To determine at which share of Mg replaced by Ti the shear modulus of MgB2 (P6/mmm) comes to 140 GPa (within 5 GPa), we performed a series of PBEsol calculations with VASP. Runs can be carried out only at 0, 25, 50, 75 and 100 %, with no intermediate settings.

A first calculation at 25 % gives a value of 152 GPa.

Being too high, this value called for a second run to establish the direction, and at 50 % we find 192 GPa.

The last step went in the wrong direction, so the next run was made on the other side, at 0 %, giving 126 GPa.

The search ends without a setting inside the tolerance. The neighbouring settings 0 % and 25 % give results on either side of 140 GPa, and of these, 25 % is the closer, with 152 GPa. Linear interpolation between the two gives about 13 % for the target.